This section looks for a Debye temperature of 222.4 K, to within 7.0 K, among 8 crystals that contain cadmium. The Debye temperature of each candidate is computed separately with SevenNet-0 in SevenNet 0.13.0.

Earlier calculations give the volume per atom for every candidate, as shown in the following table.

| candidate | structure | volume per atom (Å³) |
|---|---|---|
| CdS | wurtzite | 26.267 |
| YCdPd | P-62m | 22.123 |
| MgCdNF | P3m1 | 15.830 |
| MgAl4CdO8 | F-43m | 10.310 |
| MnCdSe2 | I-42d | 27.818 |
| CdO | wurtzite | 17.028 |
| Zn2CdSnO4 | Pm | 14.342 |
| Mg4Cd3O7 | Imm2 | 14.176 |

For crystals that contain cadmium, earlier results indicate that the Debye temperature is mostly lower where the volume per atom is larger. The choice of candidates follows this.

1. The first candidate is YCdPd, with a Debye temperature of 153.2 K.
2. This lies below the target. With its smaller volume per atom of 17.028 Å³, CdO is calculated next and gives 224.3 K.

With a result inside the tolerance, this is the crystal sought, found after two runs.